The minimum direct gap of LaYAl2O6 (I-42m) should come to 4.047 eV, give or take 0.020 eV. We vary the biaxial strain in the (100) plane and compute the minimum direct gap with r2SCAN+D3(BJ) in the unnamed code. The search is limited to 0, +1, +2 and +3 %. Runs at other settings are not possible.

We start at +1 %. The result is 4.092 eV. That is too high. We need a second point to see the trend and choose 0 %. The result is 4.185 eV.

That moved away from the target. The next run is on the other side, at +3 %. It gives 3.874 eV. The results at +1 % and +3 % bracket the target. The run at +2 %, in between, gives 3.986 eV. Neighbouring settings +1 % and +2 % bracket the target of 4.047 eV. Neither result is close enough. The nearer one is +1 %, with 4.092 eV. A straight line between them meets the target at about +1.4 %.